Aim: find the share of Se replaced by Te at which PtSnSe2S2 (single layer) has a lattice parameter a of 3.71 Å, within 0.01 Å, using PET-OMat-S in UPET. Runs are possible only at 0, 25, 50, 75 and 100 %.

The search starts at 75 %, which gives 3.76 Å. That is too high, and one run does not show which way to go, so a second run follows at 100 %: 3.77 Å. Since the last step led away from the target, 50 % on the other side is tried next and gives 3.75 Å. Still short of the target, the search goes further to 0 %: 3.71 Å. The result is within tolerance, which ends the search after four runs.